**Exercise: setting the minimum direct gap of Al2GaInO6 (R3) by changing the biaxial strain in the (0001) plane**

We want to know at which biaxial strain in the (0001) plane the minimum direct gap of Al2GaInO6 (R3) comes to 4.054 eV, allowing 0.010 eV either way. SCAN calculations in GPAW 26.7.0 will tell us. Before these calculations, all structures were relaxed with PBEsol. You can only run the calculation at the following settings: -3.6, -2.4, -1.2 and 0 %.

The calculation at 0 % comes out at 3.765 eV. Our first run sat at the end of the range of settings, and its value came out too low. Only settings on one side remain, so we try -2.4 % next, which gives 3.980 eV. From a straight line through the last two points, the target should lie near -3.2 %. The closest setting we can use is -3.6 %, and there the result is 4.053 eV. This is within the tolerance, so the search ends here.